Our question concerns LiPd (CsCl type): what biaxial strain in the (001) plane brings its maximum zone-centre phonon frequency without LO shift to 391.9 cm⁻¹, give or take 0.7 cm⁻¹? To find out, we run PBEsol calculations in VASP 6.6.1. The calculations in this exercise can only be run at the following settings: -1, 0, +1 and +2 %.

As a starting point we take +1 %, and the result is 394.8 cm⁻¹. Because the result is too high and a single run says nothing about the direction, we add a run at 0 %. The result is 397.5 cm⁻¹. The linear estimate based on the last two runs is about +2.1 %. Since +2 % is the nearest setting we have, we run there and find 391.8 cm⁻¹. The result is within the accepted tolerance, so we can stop.